This section determines which number of layers brings the band gap of Tl2O (R-3m) to 1.205 eV within 0.009 eV, using HSE03 in VASP. All calculations start from structures relaxed beforehand with r2SCAN+D3(BJ). Calculations are available only at 1, 2, 3 and 4 layers.

A first calculation at 4 layers yields 1.092 eV. A value that is too low at the extreme setting of the range leaves only one direction open. The search continued with 3 layers and obtained 1.106 eV. The last step went in the right direction but not far enough, so the next run is made further on, at 2 layers. It gives 1.209 eV. This meets the target 1.205 eV within the tolerance, and no further run is needed.